### Selecting among crystals of space group P4/mmm by Grüneisen parameter

The question is which of 8 crystals of space group P4/mmm has a Grüneisen parameter of 1.670, within 0.010. The Grüneisen parameter is calculated with PBE in Quantum ESPRESSO, for one candidate at a time.

For each candidate, the bulk modulus is already known from earlier calculations. The following table gives these values.

| candidate | bulk modulus (GPa) |
|---|---|
| Sr2TeSe | 35.94 |
| CaPbS2 | 55.04 |
| Sr2SeS | 44.52 |
| MgZnO2 | 159.04 |
| CaMgS2 | 63.28 |
| Na2HF | 33.05 |
| Na2BrCl | 21.15 |
| RbKCl2 | 15.46 |

Earlier results for crystals of space group P4/mmm show that those with a higher bulk modulus mostly have a larger Grüneisen parameter. This guides the choice. MgZnO2 is the first candidate. Its Grüneisen parameter is 1.868. The result is too high. The next candidate is CaMgS2, with a lower bulk modulus of 63.28 GPa. It gives 2.290. The result for CaMgS2 goes the wrong way. The bulk modulus is therefore not the only factor. The search continues. Since the value exceeds the target, the next candidate is RbKCl2, whose bulk modulus is lower at 15.46 GPa. Its result is 1.673. So this crystal meets the target of 1.670. The search stops.